Search among crystals of the Cu3Au type that contain nickel for a target minimum optical phonon frequency

To find which of 12 crystals of the Cu3Au type that contain nickel reaches a minimum optical phonon frequency of 108.5 cm⁻¹ within 4.0 cm⁻¹, we ran PBEsol calculations in the unnamed plane-wave code, one candidate at a time.

Values of mean nearest-neighbour distance for all candidates were available from earlier calculations:

```json
[
  {"candidate": "Ni3Pd", "mean nearest-neighbour distance (Å)": 2.5364},
  {"candidate": "Ni3Pt", "mean nearest-neighbour distance (Å)": 2.5460},
  {"candidate": "InNi3", "mean nearest-neighbour distance (Å)": 2.6040},
  {"candidate": "NiPt3", "mean nearest-neighbour distance (Å)": 2.7044},
  {"candidate": "NiMo3", "mean nearest-neighbour distance (Å)": 2.7071},
  {"candidate": "Ta3Ni", "mean nearest-neighbour distance (Å)": 2.8278},
  {"candidate": "Ni3Cu", "mean nearest-neighbour distance (Å)": 2.4643},
  {"candidate": "TiNi3", "mean nearest-neighbour distance (Å)": 2.5163},
  {"candidate": "Ni3Si", "mean nearest-neighbour distance (Å)": 2.4473},
  {"candidate": "NiPd3", "mean nearest-neighbour distance (Å)": 2.6816},
  {"candidate": "CoNi3", "mean nearest-neighbour distance (Å)": 2.4489},
  {"candidate": "MnNi3", "mean nearest-neighbour distance (Å)": 2.4778}
]
```

The choice followed earlier results for crystals of the Cu3Au type that contain nickel, in which a larger mean nearest-neighbour distance was mostly accompanied by a lower minimum optical phonon frequency. A first calculation for Ni3Pd gave 171.6 cm⁻¹. Too high. The next candidate, NiMo3, had a larger mean nearest-neighbour distance of 2.7071 Å and came out at 190.2 cm⁻¹. NiMo3 did not follow the rule of thumb: its result lay further from the target. The mean nearest-neighbour distance was not all that mattered, so we kept going. Since the result was too high, we chose Ta3Ni, with a larger mean nearest-neighbour distance (2.8278 Å). Its result was 109.2 cm⁻¹. Ta3Ni gave 109.2 cm⁻¹, which met the target. That was three runs in total.